## The Young's modulus across crystals of three elements: locating a target value

Which of 11 crystals of three elements has a Young's modulus of 296.9 GPa (tolerance 8.0 GPa)? Candidates are evaluated sequentially with PET-OMat-S in UPET 0.3.1.

For each candidate, the volume per atom is available from earlier calculations and is given in the table below.

<table>
<tr><th>candidate</th><th>structure</th><th>volume per atom (Å³)</th></tr>
<tr><td>Ni3Sn2Sb2</td><td>C2/m</td><td>18.47</td></tr>
<tr><td>TiIrSi2</td><td>P2_1/m</td><td>14.41</td></tr>
<tr><td>TiWSe2</td><td>P-3m1</td><td>16.89</td></tr>
<tr><td>CoCuAg</td><td>Imm2</td><td>13.64</td></tr>
<tr><td>V3Cr2N5</td><td>C2/m</td><td>8.76</td></tr>
<tr><td>Al4CuPt3</td><td>R3</td><td>14.59</td></tr>
<tr><td>Hf2Cr3N5</td><td>I4/mmm</td><td>10.28</td></tr>
<tr><td>BaZrNi10</td><td>P6/mmm</td><td>13.82</td></tr>
<tr><td>Mn2TeS</td><td>Cm</td><td>26.72</td></tr>
<tr><td>NiPt2Ru</td><td>P4/mmm</td><td>14.29</td></tr>
<tr><td>Sc3GaN4</td><td>P4/mmm</td><td>11.19</td></tr>
</table>

Previous results for crystals of three elements establish a tendency for the Young's modulus to be lower where the volume per atom is larger. The search makes use of this.

Starting with BaZrNi10, the Young's modulus is 151.1 GPa. The result is too low. Next is a crystal with a smaller volume per atom: V3Cr2N5, with 8.76 Å³. It gives 296.2 GPa. As this result lies within tolerance of the target value, this crystal is the one sought.